The aim here is to find the pressure at which BPO4 (I-4) has a density of 2.858 g/cm³, to within 0.030 g/cm³. The runs were done with rVV10 in VASP 6.6.1. Calculations are available only at the following settings: 0, 4, 8 and 16 GPa.

The search begins at 4 GPa, which gives 2.925 g/cm³. The value so far is too high. Since pressure raises the density, the next setting to try is 0 GPa, which gives 2.753 g/cm³. The search ends without a match. Settings 0 GPa and 4 GPa sit next to each other and bracket the target of 2.858 g/cm³, yet both miss it by more than the tolerance. Of the two, 4 GPa comes closest at 2.925 g/cm³, and linear interpolation puts the target at roughly 2.4 GPa.